The question is at which pressure the density of LuNbO4 (P-4m2) equals 8.55 g/cm³, to within 0.04 g/cm³. It is answered by SevenNet-l3i5+D3(BJ) calculations carried out in SevenNet 0.13.0. Runs are available only at the following settings: 0, 5, 10 and 20 GPa.

First run: setting 10 GPa, result 8.72 g/cm³. Because pressure raises the density, and the value obtained so far is too high, the search moves to 0 GPa. This run gives 8.31 g/cm³. Assuming a linear dependence between the last two runs gives 5.9 GPa. The closest setting available, 5 GPa, yields 8.53 g/cm³. The tolerance is met. No further runs are made.